# Which of the crystals of space group R3 has the maximum zone-centre phonon frequency without LO shift we need

Among 9 crystals of space group R3, the aim was to find one whose maximum zone-centre phonon frequency without LO shift is 652.6 cm⁻¹, give or take 20.0 cm⁻¹. Each candidate was calculated in turn with SevenNet-0, using SevenNet 0.13.0. We already have the mean atomic mass for all of them, as listed here.

```
candidate    mean atomic mass (u)
Cd2Ge2Br3N3                 65.18
Na2TaNbO6                   41.58
AlGaIn2Se6                  80.02
AlGaIn2O6                   42.23
Cd2SiGeO6                   42.15
Li2HfWO6                    47.22
Mg2HfSiO6                   35.12
Na2V3MnO8                   27.27
AlGaIn2S6                   51.87
```

Earlier results for crystals of space group R3 show that those with a higher mean atomic mass mostly have a lower maximum zone-centre phonon frequency without LO shift, and I used that to guide the choice.

For Mg2HfSiO6, the first candidate, the maximum zone-centre phonon frequency without LO shift came out as 691.4 cm⁻¹. With the result too high, I turned to Na2TaNbO6, which has a higher mean atomic mass (41.58 u), and obtained 899.4 cm⁻¹. The value for Na2TaNbO6 moved away from the target rather than towards it, a sign that the mean atomic mass alone doesn't decide things. Since the result is above the target, I picked Cd2Ge2Br3N3, whose mean atomic mass is higher, at 65.18 u. It came out at 646.4 cm⁻¹. So the answer is Cd2Ge2Br3N3, at 646.4 cm⁻¹, found in three runs.